## Looking through films with (11-20) faces for the required electron affinity

I have 13 films with (11-20) faces to choose from, and I want one with an electron affinity of 1.4 eV within 0.1 eV. I compute the electron affinity for one candidate at a time, with HSE06@PBE in GPAW. Before these calculations, the structures had been relaxed with PBEsol. Earlier calculations already provide the band gap of each candidate. I list these values here.

```json
[
  {"candidate": "AlSb(11-20)", "crystal structure": "wurtzite", "film": "10.9 Å", "band gap (eV)": 1.62},
  {"candidate": "Cd4SbPCl2(11-20)", "crystal structure": "–", "film": "9 Å, Sb at the surface", "band gap (eV)": 1.46},
  {"candidate": "LaAgO2(11-20)", "crystal structure": "R-3m", "film": "7.6 Å", "band gap (eV)": 3.86},
  {"candidate": "B2PN(11-20)", "crystal structure": "–", "film": "7 Å, P at the surface", "band gap (eV)": 0.98},
  {"candidate": "In3AsP2(11-20)", "crystal structure": "P3m1", "film": "4.2 Å", "band gap (eV)": 2.30},
  {"candidate": "AlBPN(11-20)", "crystal structure": "R3m", "film": "7.9 Å", "band gap (eV)": 1.76},
  {"candidate": "ZnCd3Se4(11-20)", "crystal structure": "P3m1", "film": "6.3 Å", "band gap (eV)": 2.70},
  {"candidate": "Ca2SbBr(11-20)", "crystal structure": "P-6m2", "film": "10.6 Å", "band gap (eV)": 2.11},
  {"candidate": "AlGaSbP(11-20)", "crystal structure": "–", "film": "8 Å, Sb at the surface", "band gap (eV)": 0.66},
  {"candidate": "K4HgP2(11-20)", "crystal structure": "R-3m", "film": "11.2 Å", "band gap (eV)": 1.22},
  {"candidate": "Al2BAs3(11-20)", "crystal structure": "P3m1", "film": "9.5 Å", "band gap (eV)": 1.14},
  {"candidate": "AlBiO3(11-20)", "crystal structure": "R3c", "film": "8.0 Å", "band gap (eV)": 3.26},
  {"candidate": "ZnTe(11-20)", "crystal structure": "wurtzite", "film": "10.7 Å", "band gap (eV)": 2.81}
]
```

To choose the next candidate, I relied on earlier results for films with (11-20) faces: in these, a larger band gap mostly comes with a smaller electron affinity. I started with K4HgP2(11-20). Its electron affinity comes out as 1.8 eV. The value is above the target. I therefore chose AlSb(11-20), with its larger band gap of 1.62 eV, and got 3.7 eV. For AlSb(11-20) the value moved the wrong way, contrary to what the rule of thumb suggests. So the band gap does not decide everything, and I carry on. Since the result is too high, I moved to LaAgO2(11-20), whose band gap is larger at 3.86 eV. The result is 1.4 eV. This crystal meets the target of 1.4 eV, and I stopped the search here.